Using strain along [010] under uniaxial stress to steer NbW (Cmmm) toward a chosen minimum optical phonon frequency

This search concerns NbW (Cmmm): which strain along [010] under uniaxial stress gives a minimum optical phonon frequency of 149.4 cm⁻¹, within 0.5 cm⁻¹? Each run is a PET-OMat-S calculation in UPET 0.3.1. We can only run the calculations at -1.5, -0.75, 0, +0.75 and +1.5 %.

First setting: 0 %. Result: 152.5 cm⁻¹. That is too high. One run does not show which way to go, so a second run follows at +1.5 %. It gives 157.9 cm⁻¹. A straight line through the last two runs reaches the target at about -0.86 %. The nearest available setting is -0.75 %, which gives 149.7 cm⁻¹. This is within the tolerance, so the search ends here.